Which of 11 crystals of space group I-4m2 has an elastic constant C13 of 44.4 GPa, within 3.0 GPa? We calculate the elastic constant C13 one candidate at a time with PET-OMAD-S in UPET 0.3.1.

Earlier calculations provide the following mean nearest-neighbour distances for the candidates.

| candidate | mean nearest-neighbour distance (Å) |
|---|---|
| Hf2Ti2CN | 2.15 |
| SrCuAgGe2 | 2.68 |
| SiGe9 | 2.44 |
| Al3Sb2P | 2.53 |
| MgHg2SeS2 | 2.52 |
| Al2GaAs3 | 2.46 |
| TiTa2NbC4 | 2.19 |
| Si9Sn | 2.38 |
| Ga5AsP4 | 2.37 |
| Ga5SbAs2P2 | 2.43 |
| ScAl2Ga4AsN8 | 1.94 |

For crystals of space group I-4m2, earlier results suggest that the elastic constant C13 is mostly lower where the mean nearest-neighbour distance is larger, and the search follows this trend.

Ga5SbAs2P2 comes first, and its elastic constant C13 is 48.3 GPa. To bring the value down, the search moves to a larger mean nearest-neighbour distance and takes Al2GaAs3 (2.46 Å), which gives 49.8 GPa. For Al2GaAs3, the value went the wrong way despite its mean nearest-neighbour distance, which shows that other factors matter too. The search goes on. To bring the value down, the search moves to a larger mean nearest-neighbour distance and takes MgHg2SeS2 (2.52 Å), which gives 49.0 GPa. The result is above the target. Next is Al3Sb2P, with a larger mean nearest-neighbour distance of 2.53 Å, giving 45.1 GPa. This crystal is the one we were looking for, and the search ends here after four runs.